The aim is to find the pressure at which ZnCdAsCl (R3m) has a mean nearest-neighbour distance of 2.4793 Å, within 0.0010 Å. Method: PBEsol in GPAW. The available settings are 0, 0.5, 1, 1.5 and 2 GPa, and no others can be run.

At 2 GPa the result is 2.4734 Å. The value so far is too low. Since pressure usually brings the atoms closer together, the next setting is 1 GPa. It gives 2.4852 Å.

The last two results, joined by a straight line, hit the target at about 1.50 GPa. A run at 1.5 GPa, the nearest setting, gives 2.4792 Å. This is within the tolerance of the target, so the search ends.